# Ge2CO6 (C2): shear strain between [010] and [100] needed for a given effective hole mass

Goal: find the shear strain between [010] and [100] at which the effective hole mass of Ge2CO6 (C2) reaches 3.58 mₑ, within 0.01 mₑ. Calculated with PBEsol in the unnamed code. The available settings are 0, +1.5, +3 and +4.5 %. Nothing in between can be run.

Initial setting 0 %. Got 3.64 mₑ. The first run used the setting at one end of the range. Its value was too high. Only settings on one side are left, so +1.5 % is next. It gives 3.60 mₑ. Closer, still short. Further to +4.5 %. Result: 3.56 mₑ. A line through the last two points hits the target near +3.0 %. Closest option is +3 %. Got 3.58 mₑ. This is within the tolerance of the target. The search ends.